## Finding the share of Se replaced by S that gives CdSe (zinc blende) the mean nearest-neighbour distance we want

Here is how I looked for the share of Se replaced by S that brings the mean nearest-neighbour distance of CdSe (zinc blende) to 2.66 Å, within 0.01 Å. All runs used r2SCAN in VASP. Keep in mind that the calculations can only be done at 0, 25, 50, 75 and 100 %.

At 25 %, the first result was 2.60 Å. The value was below the target, so I added a run at 75 % to see the direction. That gave 2.57 Å. On the other side, at 0 %, the result was 2.66 Å, after the last step had gone the wrong way. This lands close enough to the target of 2.66 Å, and the search ended after three runs.